Screening films with (001) faces that contain palladium by surface energy

There are 14 candidates, all films with (001) faces that contain palladium. The goal is a surface energy of 1.377 J/m², with a tolerance of 0.030 J/m². Calculations use EAM in LAMMPS 22 Jul 2025, one crystal at a time.

The table lists the mean nearest-neighbour distance for each candidate. The values come from earlier calculations.

```
candidate      crystal structure    film  mean nearest-neighbour distance (Å)
Au2Pd(001)                I4/mmm   5.9 Å                                 2.75
FeCo2Pd2(001)               C2/m  10.4 Å                                 2.51
Pd3Pt2(001)                 Immm  20.9 Å                                 2.71
NiPd(001)                   Pmmn  21.6 Å                                 2.56
Pd2Pt(001)                I4/mmm  17.8 Å                                 2.73
Au4Pd(001)                  C2/m  12.0 Å                                 2.76
Ni3Pd2(001)                 C2/m  10.9 Å                                 2.51
NiPd3(001)                  C2/c   6.6 Å                                 2.63
Pd2Pt3(001)                 C2/m  13.1 Å                                 2.71
Ni2Pd(001)                  C2/c   8.4 Å                                 2.53
Fe2CoPd(001)                Cmcm   6.1 Å                                 2.47
AuPd2(001)                  Cmcm   7.9 Å                                 2.73
AuPd(001)                   P2/m  11.5 Å                                 2.76
Pd(001)                      fcc   3.9 Å                                 2.64
```

Earlier results for films with (001) faces that contain palladium show a trend. Those with a larger mean nearest-neighbour distance mostly have a lower surface energy. This guides the choice.

The search starts with NiPd3(001). The result is 1.519 J/m². That is too high. The next candidate has a larger mean nearest-neighbour distance: Pd3Pt2(001), at 2.71 Å. It gives 1.759 J/m². Pd3Pt2(001) breaks the rule of thumb. Its result lies further from the target. So the mean nearest-neighbour distance is not all that counts. To bring the value down, the search moved to a larger mean nearest-neighbour distance: Au4Pd(001), with 2.76 Å, gave 1.138 J/m². Fitting a straight line to the last two points gives a mean nearest-neighbour distance of about 2.74 Å. Au2Pd(001), at 2.75 Å, is the nearest match left. It yields 1.103 J/m². The rule of thumb fails for Au2Pd(001). The result moved away from the target. The mean nearest-neighbour distance is only a partial guide. With the value below the target, Pd2Pt(001) is tried next for its smaller mean nearest-neighbour distance of 2.73 Å. The result is 1.390 J/m². This is the crystal sought. The search ends after five runs.